## A target volume per atom among crystals that contain tellurium

One of 12 crystals that contain tellurium is to be found whose volume per atom is 29.23 Å³, to within 0.50 Å³. PBEsol calculations in VASP treat one candidate at a time.

The table lists the known mean atomic mass of each candidate.

```
candidate,structure,mean atomic mass (u)
Sn4Pb2TeSe2S3,Cm,105.9
Sn4Te2SeS,C2/m,105.1
Cu3Te2,P4mm,89.2
Zn3SnTeSe2S,Pmm2,79.1
GaIn2Te2Se,Immm,105.6
Ge4Sn3Te3Se4,R3m,96.1
MgCdTe2,P-4m2,98.0
Cd2Sn2TeSe3,P4/mmm,103.3
ZnCdTeSe,Pmm2,96.1
LaYTe3,P3m1,122.1
SnTe,NiAs type,123.2
Ge3Sn2Te2Se2S,Cm,90.1
```

For crystals that contain tellurium, a higher mean atomic mass has mostly gone with a larger volume per atom in earlier results, and the choice follows this.

The search starts with Cu3Te2, which gives 18.83 Å³. To raise the result, the next crystal has a higher mean atomic mass: LaYTe3, 122.1 u, giving 33.64 Å³. Since the value is too high, the next candidate has a lower mean atomic mass: Sn4Pb2TeSe2S3, with 105.9 u. Result: 26.46 Å³. All three runs are done, and none gives the wanted crystal. By the search rule and the results, its mean atomic mass should be between 105.9 u and 122.1 u, but no untried candidate falls there. The closest result was 26.46 Å³, for Sn4Pb2TeSe2S3.